r2SCAN calculations in VASP 6.6.1 are used to find, among 10 films that contain phosphorus, one with an ionisation energy of 5.2 eV. A result within 0.1 eV counts as a match. Candidates are calculated one by one. Structures were relaxed beforehand with PBE.

Earlier calculations provide these values of the band gap:

```
candidate         crystal structure    film  band gap (eV)
AlInAsP(11-20)                  R3m   8.2 Å            1.6
Al4AsP3(11-20)                  R3m   9.8 Å            1.2
Ga3In2P5(010)                    Cm   6.0 Å            0.8
AlPO4(001)                     P2_1   9.0 Å            4.3
Al6SbAs4P(010)                   Cm  18.4 Å            1.1
Al3GaPN3(11-20)                P3m1   8.3 Å            1.0
AlInSbP(11-20)                 P3m1   8.6 Å            1.5
TaPO(010)                    P2_1/c   5.7 Å            0.2
Al3GaAs3P(11-20)                R3m  10.0 Å            1.2
GaIn4As3P2(100)                Imm2   4.2 Å            1.6
```

Earlier data on films that contain phosphorus link the band gap to the ionisation energy. A larger band gap there mostly means a higher ionisation energy. This directs the search. Starting with Al3GaPN3(11-20) gives 4.7 eV. Too low. AlInAsP(11-20) is chosen next for its larger band gap of 1.6 eV. The result is 5.6 eV. The result is above the target. The next candidate should have a smaller band gap. Al6SbAs4P(010), at 1.1 eV, gives 5.4 eV. This search ends with no crystal found. It used three runs. The wanted band gap is expected between 1.0 eV and 1.1 eV, based on the results and the search rule. The candidates not yet computed all fall outside that range. The best result is 5.4 eV, obtained for Al6SbAs4P(010).